MgTe (wurtzite): the thickness of a film with (10-10) faces required for a specified band gap

The aim was to find the thickness of a film with (10-10) faces at which the band gap of MgTe (wurtzite) reached 2.49 eV within 0.02 eV. This was determined from PW91 calculations in GPAW 26.7.0. Before the properties were calculated, each structure had been relaxed at the PBE level. The grid of settings comprised 4, 8, 12 and 16 Å only.

At 12 Å, the initial calculation yielded 2.42 eV. The result fell short of the target. With only one point available, the direction of change was unknown, and a further run at 16 Å gave 2.39 eV. The change was in the wrong direction. Moving to the other side, to 8 Å, gave 2.49 eV. The value was within the tolerance, and the search was complete after three runs.